We want to find the biaxial strain in the (001) plane at which TlCuSe2 (I-42d) has a mean nearest-neighbour distance of 2.4720 Å, to within 0.0005 Å. The calculations are done with PBEsol in GPAW. For this question, only the settings -0.75, 0, +0.75 and +1.5 % are open to us in the runs.

We begin with 0 %, which yields 2.4684 Å.

Known from physics: stretching a crystal usually moves its atoms apart. With the current value too low, the search moves to +0.75 % and obtains 2.4719 Å. The result is within the tolerance, which completes the search. In total we made two runs.